Goal: which of 11 crystals that contain magnesium has a linear thermal expansion coefficient at 300 K of 16.44 ×10⁻⁶/K, within 0.30 ×10⁻⁶/K? Linear thermal expansion coefficient at 300 K calculated one candidate at a time, with PBE in Quantum ESPRESSO 7.5.

Shear modulus of the candidates, from earlier calculations:

| candidate | shear modulus (GPa) |
|---|---|
| MgS (rock salt) | 52.0 |
| MgO (rock salt) | 117.4 |
| RbKMg2F6 (Fm-3m) | 42.1 |
| MgSe (rock salt) | 41.6 |
| KMgH3 (cubic perovskite) | 31.7 |
| CaMg3O4 (Pm-3m) | 98.6 |
| KMgF3 (cubic perovskite) | 43.1 |
| MgZnO2 (P4/mmm) | 87.7 |
| MgTe (rock salt) | 31.1 |
| Mg2Si (antifluorite) | 45.6 |
| CaMgS2 (P4/mmm) | 43.0 |

Earlier results on crystals that contain magnesium: as the shear modulus rises, the linear thermal expansion coefficient at 300 K mostly falls. A higher shear modulus usually means a smaller linear thermal expansion coefficient at 300 K. This guides which candidate to try.

Run 1 is MgO. Its linear thermal expansion coefficient at 300 K comes out at 11.49 ×10⁻⁶/K.

Too low a result points to a lower shear modulus, and MgZnO2, at 87.7 GPa, is calculated next, yielding 13.43 ×10⁻⁶/K.

Linear estimate: shear modulus near 41.6 GPa. Nearest remaining candidate is MgSe, at 41.6 GPa. Got 18.51 ×10⁻⁶/K.

Linear estimate for shear modulus: 60.4 GPa. MgS is closest among those left, with 52.0 GPa. Value 16.32 ×10⁻⁶/K.

This is the crystal we were looking for. The search ends.